## A target formation energy among crystals that contain ruthenium

The question is which of 14 crystals that contain ruthenium has a formation energy of -0.94 eV/atom, within 0.04 eV/atom. The formation energy is calculated one candidate at a time with PBEsol in the unnamed code. The candidates and their mean nearest-neighbour distances, known from earlier calculations, are shown in the table below.

| candidate | mean nearest-neighbour distance (Å) |
|---|---|
| RuMoSiC (P3m1) | 2.224 |
| ZrNb2Ru2N5 (Imm2) | 2.137 |
| Pd3RuSi8 (Pm-3m) | 2.444 |
| LaRuC (P4/nmm) | 2.396 |
| SrRuS3 (Imma) | 2.460 |
| BaCaRu2O6 (Pm) | 2.085 |
| RuO2 (fluorite) | 2.066 |
| Ti2Al5Ru (P4/mmm) | 2.712 |
| Co3RuSi8 (Pm-3m) | 2.320 |
| ZrNb2RuN4 (P-6m2) | 2.184 |
| InRu2W (Heusler) | 2.708 |
| TiAgRhRu (F-43m) | 2.668 |
| Al3AuRu2 (P4/mmm) | 2.570 |
| CoRu5Sn6 (C2/m) | 2.657 |

The choice of candidates follows a trend seen in earlier results for crystals that contain ruthenium. In these, a larger mean nearest-neighbour distance usually comes with a higher formation energy. The calculation for CoRu5Sn6 comes first. It yields -0.03 eV/atom. The result exceeds the target. So we choose RuMoSiC, whose mean nearest-neighbour distance is smaller at 2.224 Å. Its result is -0.02 eV/atom. RuMoSiC does not follow the rule of thumb. Its result lies further from the target, so other factors besides mean nearest-neighbour distance matter. Being above the target, this calls for a candidate with a smaller mean nearest-neighbour distance. RuO2, at 2.066 Å, gives -0.94 eV/atom. This matches the target of -0.94 eV/atom within the tolerance. It is the crystal that was sought.